The goal is a mean nearest-neighbour distance of 2.5277 Å for NaMoS3 (cubic perovskite), with a tolerance of 0.0020 Å, and the setting we vary is the pressure. Each run is an rSCAN calculation in GPAW 26.7.0. We can only run the calculation at a fixed set of settings, namely 0, 1.5, 3 and 6 GPa.

Starting at 0 GPa, the result is 2.5541 Å. The value so far is too high. We know that pressure usually brings the atoms closer together, so the next setting should lie on the side that corrects this. That points to 3 GPa, which gives 2.5278 Å. Since this is within the tolerance of the target value, there is no need for another run.